## Finding a crystal with a set maximum gap near the Fermi level among point defects in crystals that contain oxygen

The question is which of 13 point defects in crystals that contain oxygen has a maximum gap near the Fermi level of 3.373 eV, within 0.100 eV. The maximum gap near the Fermi level is calculated with PBE+D3(BJ) in VASP 6.6.1, one candidate at a time.

For each candidate, the change in volume per atom was calculated earlier. The table below collects these values.

| candidate | crystal structure | defect | change in volume (%) |
|---|---|---|---|
| AgIO4 | I-42m | Se-doped, cell of 24 atoms | -3.099 |
| AlClO | Pmmn | P-doped, cell of 24 atoms | 5.404 |
| LiInO2 | P4/nmm | 12.5% Mg, +1.5% biaxial strain in the (001) plane | 1.167 |
| NiO2 | P-3m1 | Cu-doped, −0.5% biaxial strain in the (0001) plane, cell of 27 atoms | -0.393 |
| CrO3 | Ama2 | 4.17% N | -0.748 |
| LuScBr2O2 | P4mm | Se-doped, cell of 24 atoms | -0.941 |
| BiIO | P4/nmm | Cd-doped, cell of 24 atoms | 0.406 |
| VAsO5 | Pmn2_1 | Mo-doped, cell of 28 atoms | -2.422 |
| ZnSn2O3 | P2_1/m | Au-doped, cell of 24 atoms | -3.991 |
| HfO2 | CdI2 type | Se-doped, cell of 27 atoms | 12.143 |
| Al3NO3 | R-3m | C-doped, cell of 28 atoms | 1.387 |
| MgZnO2 | Pmma | 25% Al, +2% biaxial strain in the (100) plane | -0.039 |
| CaH2O2 | P-3m1 | P-doped, cell of 30 atoms | 11.508 |

Among point defects in crystals that contain oxygen, a larger change in volume per atom mostly goes with a larger maximum gap near the Fermi level. Earlier results show this. The search uses it as a guide. First, C-doped Al3NO3 is tried. Its maximum gap near the Fermi level is 2.340 eV. The result falls short. The search moves to a larger change in volume per atom. The candidate is P-doped AlClO, at 5.404 %. The result is 3.044 eV. The value lies below the target. So the next candidate should have a larger change in volume per atom. P-doped CaH2O2 is chosen, at 11.508 %. Its result is 2.618 eV. The step to P-doped CaH2O2 went the wrong way. The change in volume per atom is therefore not the only factor. Since the value is too low, Se-doped HfO2 follows. Its change in volume per atom of 12.143 % is larger. The calculation gives 3.344 eV. The tolerance is met. This crystal is the result of the search.